Selecting by shear modulus among crystals of space group R-3m

Among 12 crystals of space group R-3m, I wanted to find one with a shear modulus of 46 GPa, allowing 3 GPa. Rather than calculating all of them, I computed the shear modulus with rev-vdW-DF2 in CP2K for one candidate after another.

The following table summarises the mean nearest-neighbour distance of each candidate, taken from calculations carried out earlier.

\begin{tabular}{lr}
\hline
candidate & mean nearest-neighbour distance (Å) \\
\hline
GeSn & 2.68 \\
Ti2Si & 2.47 \\
SrHfN2 & 2.35 \\
Sc2Te2Se & 2.83 \\
YAlN2 & 2.22 \\
CdBr2 & 2.83 \\
GeSe & 2.60 \\
Sb2Se3 & 2.89 \\
CdI2 & 3.04 \\
CdCl2 & 2.68 \\
ScGaN2 & 2.18 \\
Ga2Te2Se & 2.77 \\
\hline
\end{tabular}

For crystals of space group R-3m, previous results indicate that the shear modulus is mostly lower when the mean nearest-neighbour distance is larger. This tells me which candidate to take next. The first candidate is Ga2Te2Se, with a shear modulus of 12 GPa. As the value is too low, I went on to Ti2Si, whose mean nearest-neighbour distance of 2.47 Å is smaller. The calculation gives 34 GPa. From the last two results, a linear estimate gives a mean nearest-neighbour distance of about 2.31 Å for the target. The candidate left with the closest mean nearest-neighbour distance is SrHfN2 (2.35 Å), and it gives 120 GPa. The search therefore ends without a match. Taken together with the rule I followed in choosing candidates, the results so far place the wanted crystal at a mean nearest-neighbour distance between 2.35 Å and 2.47 Å, yet none of the candidates I have not tried falls in that interval. The nearest result came from Ti2Si, at 34 GPa.